We searched for the pressure that brought the minimum direct gap of KLaO2 (R-3m) to 5.94 eV, to within 0.01 eV, using PBE0@PBE calculations in GPAW. The structures used here had first been relaxed with PBEsol. Only a fixed set of settings was available for the simulations: 0, 2.5, 5 and 7.5 GPa.

The search began at 0 GPa, which gave 6.19 eV.

The first run had used the setting at one end of the range, and its value came out too high. That left only settings on one side, so the next run used 2.5 GPa, which gave 6.11 eV.

Fitting a straight line to the last two runs gave an estimate of about 7.8 GPa. The closest available setting was 7.5 GPa, and it yielded 5.94 eV.

With that, the target of 5.94 eV was met, and the search stopped.